**The thickness of a film with (11-20) faces at which AlP (NiAs type) attains a prescribed density of states near the Fermi level**

The aim is to determine the thickness of a film with (11-20) faces at which the density of states near the Fermi level of AlP (NiAs type) reaches 0.239 states/eV per atom to within 0.007 states/eV per atom. The question is addressed through calculations with PBEsol in VASP 6.6.1. Runs were possible at 5.4, 7.2, 8.9 and 10.7 Å only, and the discussion below is confined to these settings.

A first run is made at 10.7 Å, yielding 0.207 states/eV per atom. An extreme setting was chosen for the first run, and the result falls short of the target. Consequently the search is confined to one side of the range. The next run, at 7.2 Å, returns 0.241 states/eV per atom. This lies within the tolerance, and the search therefore ends after two runs.